Matching a wanted surface energy among films that contain manganese

Which of 12 films that contain manganese has a surface energy of 0.8 J/m², within 0.1 J/m²? To find out, the surface energy is calculated with PET-OMat-S in UPET, one candidate at a time.

Each candidate's mean nearest-neighbour distance has been calculated before. The values are as follows.

| candidate | crystal structure | film | mean nearest-neighbour distance (Å) |
|---|---|---|---|
| MnCdTe2(11-20) | P-3m1 | 8.5 Å | 2.86 |
| MnFe(110) | CsCl type | 5.9 Å | 2.40 |
| MnPtSb(110) | half-Heusler | 11.0 Å | 2.64 |
| MnCoGe(11-20) | P6_3/mmc | 8.0 Å | 2.42 |
| MnRh2Sn(110) | Heusler | 4.4 Å | 2.63 |
| Mn2InB2(100) | Cmmm | 7.2 Å | 2.07 |
| Mn2WSn(110) | Heusler | 8.6 Å | 2.56 |
| Mn2NiPd(110) | P4/mmm | 6.1 Å | 2.53 |
| MnRhS4(010) | P2_1/c | 5.5 Å | 2.21 |
| MnGaNi2(100) | I4/mmm | 5.7 Å | 2.47 |
| MnSb(10-10) | NiAs type | 10.6 Å | 2.70 |
| MnAlGe(100) | P4/nmm | 7.7 Å | 2.51 |

Among films that contain manganese, a larger mean nearest-neighbour distance has mostly gone with a lower surface energy in earlier results, and the search uses this to pick candidates.

We begin with MnRh2Sn(110). Its surface energy comes out as 1.4 J/m². The result is too high. Aiming lower, we pick a candidate with a larger mean nearest-neighbour distance, namely MnCdTe2(11-20) with 2.86 Å, and obtain 0.1 J/m². A linear estimate from the last two results points to a mean nearest-neighbour distance near 2.74 Å. The closest remaining candidate is MnSb(10-10), with 2.70 Å, and its result is 0.8 J/m². That is close enough to the target to end the search, after three runs, with this crystal.